The question here is at which share of Pb replaced by Ge the density of states near the Fermi level of CdRh2Pb3 (Fmm2) reaches 0.43 states/eV per atom, within 0.01 states/eV per atom, and we answer it with SCAN calculations in VASP. All crystal structures had been relaxed with PBE before these calculations were run. Now, runs can be done at 0, 33.3, 66.7 and 100 %, but not at any other setting.

Beginning at 0 %, the result is 0.52 states/eV per atom. The first run lay at the limit of the available settings, and its value is too high. Of the settings left, 33.3 % is taken next. The result is 0.50 states/eV per atom.

Since the last step went the right way without reaching the target, 100 % is next, and it gives 0.43 states/eV per atom. So we have hit the target of 0.43 states/eV per atom within the tolerance, and it took three runs in total.